We seek the pressure that brings the minimum optical phonon frequency of MgO (P6_3/mmc) to 296.55 cm⁻¹. The tolerance is 0.60 cm⁻¹. Calculations use PBEsol in VASP. Calculations are available only at 0, 4, 8, 12 and 16 GPa.

At 0 GPa, the result is 290.50 cm⁻¹. The search began at an end of the available settings. That result falls short of the target. The next candidate is 4 GPa, on the only side left. It yields 293.85 cm⁻¹. A linear estimate from the last two runs gives about 7.2 GPa. We run at 8 GPa, the closest setting, and obtain 296.85 cm⁻¹. This value is close enough to 296.55 cm⁻¹. The search is complete after three runs.